We searched 9 crystals that contain aluminium for one with an effective hole mass of 2.916 mₑ, within 0.100 mₑ, computing the effective hole mass of each candidate in turn with PBEsol in SIESTA 5.4.2. All structures were relaxed with r2SCAN before these calculations.

The table below lists the band gap of each candidate, as known from earlier calculations.

```
candidate,structure,band gap (eV)
LiAlO2,Pna2_1,4.98
BaZrAl2O6,P2_1/c,3.97
CsAlF4,I-4m2,6.75
KAlF4,I-4m2,6.52
Al3BN4,Cm,3.51
GaAl3N4,Cm,3.59
AlGa2As2P,Cm,1.39
AlInAs2,P-4m2,0.79
LuYAl2O6,P2_1/c,2.76
```

Among crystals that contain aluminium, a larger band gap has mostly gone with a larger effective hole mass in earlier results, and this guides which candidate to try. Starting with GaAl3N4, we obtain 0.600 mₑ. As this falls short of the target, we moved to KAlF4, a crystal with a larger band gap (6.52 eV), which gives 3.572 mₑ. This is too high, so we turned to a crystal with a smaller band gap: LiAlO2, whose band gap is 4.98 eV, gives 2.872 mₑ. That is close enough to the target, 2.916 mₑ, and the search ends with this crystal after three runs.